Here is a search problem. For Ir (fcc), at which pressure does the lattice parameter a come to 3.8284 Å within 0.0020 Å? The runs use r2SCAN in the unnamed code. Only the settings 0, 2.5, 5 and 10 GPa are open to us, so we work with these.

At 2.5 GPa, the first calculation gives 3.8356 Å. The value so far is too high. Since pressure usually shortens the lattice parameters, the next setting should be 5 GPa. It gives 3.8276 Å. That is close enough to the target of 3.8284 Å, and we can stop.